Density of BaMg2Sb2 (P-3m1) as a function of pressure

The aim was to find the pressure for which the density of BaMg2Sb2 (P-3m1) equals 4.46 g/cm³ within 0.02 g/cm³. All runs used AM05 in Quantum ESPRESSO. Calculations are available only at the following settings: 0, 1.5, 3 and 4.5 GPa.

The first setting, 1.5 GPa, gives a value of 4.64 g/cm³. Because pressure raises the density, a value that is too high indicates on which side the target lies. The next run was therefore made at 0 GPa and yielded 4.47 g/cm³. This lies within the tolerance of the target value, and the search therefore stops here.